The question was at which biaxial strain in the (10-10) plane the density of AlN (wurtzite) reaches 3.267 g/cm³, within 0.006 g/cm³. I answered it with PET-MAD-S 1.6+D3(BJ) calculations in UPET. The setup allows runs at -0.8, 0, +0.8 and +1.6 %, but not at any other setting.

Starting at 0 %, the calculation gave 3.304 g/cm³. With the current value too high, and given that stretching a crystal usually lowers its density, the sensible next step was +0.8 %. It produced 3.266 g/cm³.

That was close enough, so the search ended after two runs. Exactly 3.267 g/cm³ should lie at about +0.779 %, interpolating between the runs.